## Finding the thickness of a film with (10-10) faces that gives Ti3Al2Mo (P-3m1) a chosen density of states near the Fermi level

Calculations with r2SCAN in VASP 6.6.1 are used to find the thickness of a film with (10-10) faces at which the density of states near the Fermi level of Ti3Al2Mo (P-3m1) comes to 0.65 states/eV per atom, within 0.02 states/eV per atom. Only the settings 3.9, 7.7, 11.6 and 15.4 Å are available for runs.

The search starts at 15.4 Å, with a result of 0.59 states/eV per atom. A result below the target from the first run, made at an extreme setting, leaves only one side of the range to explore. The search therefore moves to 7.7 Å, where the value is 0.83 states/eV per atom. With the target between the results at 7.7 Å and 15.4 Å, the next setting is 11.6 Å, inside that range. The result is 0.65 states/eV per atom. The result lies within the tolerance, and the search stops here.